**Biaxial strain in the (0001) plane as a handle on the minimum direct gap of Y2ScInN4 (R3m)**

So, for Y2ScInN4 (R3m), we're looking for the biaxial strain in the (0001) plane where the minimum direct gap comes out at 1.255 eV, within 0.020 eV. Each run is a PBE calculation in Quantum ESPRESSO. Here the choice is fixed in advance: a run is possible at -4.5, -3, -1.5 and 0 % and at no other setting.

Starting with 0 %, the result is 1.530 eV. Look at where we started: an end of the range, and the value was already too high. Only one direction is left, so we go to -1.5 %, which gives 1.404 eV. From a linear estimate based on the last two runs, the target should be near -3.3 %, so the next run is at -3 %, the nearest available, giving 1.263 eV. Close enough to 1.255 eV, and the search ends after three runs.